The aim was to find the biaxial strain in the (001) plane at which the volume per atom of SiGeSn2O8 (P2/m) reached 10.036 Å³, within 0.020 Å³. This was determined by calculations with rigid-ion Morse in LAMMPS 22 Jul 2025. Only the settings -3, -2, -1 and 0 % were open to calculation.

The run at 0 % came first and gave 10.358 Å³.

The value so far was too high. Since stretching a crystal usually gives it more volume, the next run used -1 %, which gave 10.247 Å³.

A linear estimate from the last two runs gave about -2.9 %, and the calculation was therefore made at -3 %, the nearest setting, yielding 10.025 Å³.

This was within the tolerance, and the search ended.